# Finding a crystal with a chosen effective hole mass among crystals of space group I-4 that contain selenium

The effective hole mass should be 0.19 mₑ, within 0.01 mₑ. Candidates: 11 crystals of space group I-4 that contain selenium, calculated in turn with PBEsol in GPAW. Earlier calculations give the band gap of each candidate:

\begin{tabular}{lr}
\hline
candidate & band gap (eV) \\
\hline
GaCu2BSe4 & 0.89 \\
Mg5Te4Se & 2.30 \\
LiGa2AgSe4 & 1.18 \\
CaMgInAgSe4 & 1.18 \\
Al4SeC2S & 1.36 \\
Cd4TeSeS2 & 0.67 \\
Al2CuAuSe4 & 0.53 \\
AlCuGeSe4 & 0.95 \\
Ga4SeC2S & 1.41 \\
In4SeC2S & 0.49 \\
ZnHgSnSe4 & 0.65 \\
\hline
\end{tabular}

Earlier results for crystals of space group I-4 that contain selenium show that those with a larger band gap mostly have a larger effective hole mass. This guides the choice of the next candidate. The search starts at Mg5Te4Se, which gives an effective hole mass of 0.44 mₑ. Above target. Next is Al4SeC2S, with a smaller band gap of 1.36 eV: 0.43 mₑ. The result is too high. Moving to a smaller band gap, In4SeC2S at 0.49 eV gives 0.13 mₑ. Too low. Cd4TeSeS2, whose band gap is 0.67 eV, is larger in band gap and gives 0.21 mₑ. A straight line through the last two results puts the target at a band gap of about 0.62 eV. Nearest remaining: ZnHgSnSe4 (0.65 eV), which gives 0.19 mₑ. Result for ZnHgSnSe4: 0.19 mₑ, which meets the target.